One at a time, candidates from 9 crystals with the antifluorite structure are calculated with PBE in GPAW, until one shows an elastic constant C12 of 42.91 GPa within 4.00 GPa. Earlier calculations give the mean nearest-neighbour distance of each candidate, as listed below.

| candidate | mean nearest-neighbour distance (Å) |
|---|---|
| Cu2S | 2.4237 |
| Ti2Ni | 2.5321 |
| V2Ni | 2.4218 |
| Ga2Au | 2.6887 |
| Fe2Ni | 2.3804 |
| Al2Au | 2.6276 |
| Ca2Ge | 3.1252 |
| Cu2Ru | 2.4888 |
| Ca2Si | 3.1057 |

Among crystals with the antifluorite structure, a larger mean nearest-neighbour distance has mostly gone with a lower elastic constant C12 in earlier results, and the search uses this as a guide. Starting with Ca2Ge, the elastic constant C12 comes out at 12.73 GPa. To bring the value up, a crystal with a smaller mean nearest-neighbour distance is chosen: Ca2Si, at 3.1057 Å. It gives 13.98 GPa. Too low, so Al2Au is tried next, with a smaller mean nearest-neighbour distance of 2.6276 Å. Its result is 87.22 GPa. That is too high, so a crystal with a larger mean nearest-neighbour distance comes next: Ga2Au, whose mean nearest-neighbour distance is 2.6887 Å. It gives 64.18 GPa. The search ended without a match. Judging by the results so far and the rule that guided the search, the wanted crystal should have a mean nearest-neighbour distance between 2.6887 Å and 3.1057 Å, but none of the untried candidates falls in that range. The closest result was that of Ga2Au, at 64.18 GPa.